## Tuning the volume per atom of AlNiCuMo (P4mm) by biaxial strain in the (100) plane

For AlNiCuMo (P4mm), we need the biaxial strain in the (100) plane at which its volume per atom comes to 12.737 Å³ within 0.020 Å³. We find it with PBEsol runs in GPAW. Any run has to use one of -2, -1, 0, +1 and +2 %.

First, at 0 %: 12.608 Å³. So far the result is too low. Given that stretching a crystal usually gives it more volume, +1 % is the natural next step, and it gives 12.742 Å³. That is close enough to the target of 12.737 Å³, and the search stops here.